Which of 10 crystals of space group I4/mmm has an elastic constant C11 of 201.6 GPa, within 10.0 GPa? We calculate the elastic constant C11 one candidate at a time with PET-OMAD-S in UPET 0.3.1.

Earlier calculations give the mean nearest-neighbour distance of each candidate, listed below.

| candidate | mean nearest-neighbour distance (Å) |
|---|---|
| SrCd2Si2 | 2.699 |
| Zr2TaC3 | 2.250 |
| Ti2MoCN2 | 2.106 |
| AlAg8 | 2.822 |
| Ca2ZnH6 | 1.964 |
| Hf3Pt4 | 2.729 |
| TiAl3 | 2.700 |
| LaScPb | 3.167 |
| In | 3.228 |
| ZrFe2Si2 | 2.361 |

In earlier results for crystals of space group I4/mmm, the ones whose mean nearest-neighbour distance is larger mostly have an elastic constant C11 that is lower, so the mean nearest-neighbour distance is a useful guide here.

The search begins with Ti2MoCN2. Its elastic constant C11 is 492.2 GPa. The result is too high, so the next mean nearest-neighbour distance should be larger. AlAg8 has 2.822 Å. It gives 174.4 GPa. Drawing a straight line through the last two points, the target should sit at a mean nearest-neighbour distance near 2.761 Å. The closest remaining candidate is Hf3Pt4 at 2.729 Å, which gives 204.7 GPa. With that, the crystal we were after is found, after three runs.